We look for the biaxial strain in the (0001) plane that brings the volume per atom of PtSn3S8 (R-3m) to 22.9 Å³, within 0.1 Å³, calculating each setting with PBEsol in Quantum ESPRESSO. The settings available for the runs are -0.8, 0, +0.8 and +1.6 %, and no others.

Run one is at 0 %. It gives 22.6 Å³. So far the result is too low. We know that stretching a crystal usually gives it more volume, so the next run uses +0.8 %. It gives 22.9 Å³. That is within the tolerance, and the search ends after two runs.